We looked for the biaxial strain in the (0001) plane at which Si7C3 (R3m) has a volume per atom of 13.634 Å³, to within 0.030 Å³, using PBE in VASP. Calculations could be set up at -1.5, -0.75, 0, +0.75 and +1.5 % and at no other settings.

At 0 %, the first calculation gave 13.491 Å³.

Because stretching a crystal usually gives it more volume and the last result was too low, the next setting followed directly: +0.75 %. Its run gave 13.641 Å³.

This was close enough to 13.634 Å³, which ended the search after two runs.

Exactly 13.634 Å³ would lie at about +0.715 %, interpolated between the runs.